**Finding a suitable shear modulus among crystals with the rock-salt structure**

I wanted to find out which of 9 crystals with the rock-salt structure had a shear modulus of 43.7 GPa, within 0.9 GPa. The candidates were calculated one at a time with PBE in ABINIT 10.8.3. The following table gives the volume per atom of the candidates, which had been calculated earlier.

```json
[
  {"candidate": "SnS", "volume per atom (Å³)": 24.956},
  {"candidate": "LiCl", "volume per atom (Å³)": 17.185},
  {"candidate": "MgSe", "volume per atom (Å³)": 20.906},
  {"candidate": "GeSe", "volume per atom (Å³)": 22.690},
  {"candidate": "MgO", "volume per atom (Å³)": 9.616},
  {"candidate": "BaTe", "volume per atom (Å³)": 44.410},
  {"candidate": "SnSe", "volume per atom (Å³)": 27.840},
  {"candidate": "PbS", "volume per atom (Å³)": 27.078},
  {"candidate": "CdSe", "volume per atom (Å³)": 23.614}
]
```

Since earlier results for crystals with the rock-salt structure mostly paired a larger volume per atom with a lower shear modulus, this was used to decide which candidate to try.

1. For the first candidate, PbS, the shear modulus was 30.2 GPa.
2. To bring the value up, a candidate with a smaller volume per atom was needed. The choice was GeSe, at 22.690 Å³, and its result was 43.8 GPa.

This crystal was therefore the one sought, found after two runs.